**Tuning the band gap of Al4Sb3P (P-4m2) by shear strain between [001] and [110]**

At which shear strain between [001] and [110] does the band gap of Al4Sb3P (P-4m2) come to 0.910 eV, within 0.006 eV? The question is addressed by calculations with optB88-vdW, carried out in CP2K. Before these calculations, all structures had been relaxed using PBEsol. Calculations are available only at 0, +1.5, +3 and +4.5 %, so the question can be answered only for these settings.

The first run, at 0 %, gives 0.924 eV. Because the opening run at the extreme end of the range already produced a value above the target, the search could move in one direction only. At +1.5 % the result was 0.906 eV. That value is acceptable, and the search is complete. By interpolation between the runs, the value of exactly 0.910 eV corresponds to about +1.17 %.